# A wanted volume per atom for Cs2AlGaS4 (C2) by adjusting the biaxial strain in the (001) plane

The question is which biaxial strain in the (001) plane gives Cs2AlGaS4 (C2) a volume per atom of 30.461 Å³, with a tolerance of 0.100 Å³. r2SCAN calculations in GPAW 26.7.0 settle it. The available settings are -2.4, -1.2, 0, +1.2 and +2.4 %. No other setting can be run.

The search begins at 0 %, with a result of 31.404 Å³. It is known that stretching a crystal usually gives it more volume. Because the current value is too high, the next run used −1.2 % and obtained 30.794 Å³. By a straight line through the last two runs, the target lies at about −1.9 %. Taking the nearest setting, −2.4 %, the result is 30.183 Å³. No available setting meets the tolerance. The target of 30.461 Å³ falls between the results of the adjacent settings −2.4 % and −1.2 %, with −2.4 % the closer at 30.183 Å³. By linear interpolation the target would be reached at about −1.9 %.